At which share of Ge replaced by Si does the maximum zone-centre vibration frequency of MgGeN2 (P3m1) come to 1029 cm⁻¹, within 5 cm⁻¹? We find out with PBEsol in VASP. Our data set gives results at 0, 33.3, 66.7 and 100 % only.

We begin with 33.3 %. This gives 992 cm⁻¹. Too low. To find the direction we need a second point. At 0 % the result is 817 cm⁻¹.

The value moves away from the target. We go the other way, to 66.7 %. The result is 1016 cm⁻¹. The change helps, but too little. The next run goes further, to 100 %, and yields 1039 cm⁻¹. We find no suitable setting. The target of 1029 cm⁻¹ falls between the results for the neighbouring settings 66.7 % and 100 %. Both lie outside the tolerance. Of the two, 100 % comes closest with 1039 cm⁻¹. Interpolating in a straight line, we estimate the target at about 86 %.